## Data for crystals that contain mercury: locating a given effective electron mass

Which of 10 crystals that contain mercury has an effective electron mass of 0.11 mₑ, within 0.02 mₑ? To answer this, the effective electron mass is calculated for one candidate at a time with PBEsol in VASP.

For each candidate, the minimum direct gap is already known from previous calculations and is tabulated below.

```
candidate     structure  minimum direct gap (eV)
Ca2MgCd2HgO6         Cm                      0.8
Be2HgS3            P3m1                      1.1
Ca2HgC3N6          C2/m                      1.9
NaAlHg2S4         I-42m                      1.1
HgPb2S3            P3m1                      0.4
Zn3HgSe2S2         P3m1                      0.7
HgPbTe2          P6_3mc                      0.5
LiHgPO4            Pnma                      1.6
Hg2PbTe2Se         Imm2                      0.5
CdAg2HgAs2S6         P1                      1.3
```

In earlier results for crystals that contain mercury, a larger effective electron mass was mostly found where the minimum direct gap was larger. This relation, limited to crystals that contain mercury, is used to select candidates. The first calculation, for CdAg2HgAs2S6, yields 0.50 mₑ. The value is too high. A crystal with a smaller minimum direct gap is taken next, Ca2MgCd2HgO6 (0.8 eV), and gives 0.27 mₑ. Since the result exceeds the target, HgPbTe2 is chosen next for its smaller minimum direct gap of 0.5 eV. Its value is 0.10 mₑ. HgPbTe2 meets the target with 0.10 mₑ.